Screening crystals of space group Pmm2 by bulk modulus: a guide for beginners

This search asks which of 11 crystals of space group Pmm2 reaches a bulk modulus of 86.78 GPa, with a tolerance of 8.00 GPa. The calculations use PBE in VASP 6.6.1 and treat the candidates one by one. For each candidate we also know the volume per atom from previous calculations. These values are collected in the following table.

```
candidate,volume per atom (Å³)
AlGaIn2Sb4,33.240
Al2GaInAsP3,22.802
AlGaIn2AsP3,24.187
WMoSiN,12.951
WMoN2,10.300
Al2Ga2AsP3,21.517
Al3InSbAs2P,25.780
CaCdAsI,39.828
In4SbAs2P,30.387
ScCuSeO,16.426
Al3InSb4,31.656
```

A helpful pattern comes from earlier results for crystals of space group Pmm2: when the volume per atom is larger, the bulk modulus is mostly lower. We use this to decide where to look.

To get started, we calculate Al3InSbAs2P and obtain 60.24 GPa. That falls short of the target, so we move to a smaller volume per atom and calculate Al2GaInAsP3 (22.802 Å³). The result is 71.18 GPa. Estimate by straight line: volume per atom ≈ 18.555 Å³. Next ScCuSeO (16.426 Å³): 83.39 GPa. This crystal therefore meets the target of 86.78 GPa within the tolerance, and the search stops after three runs.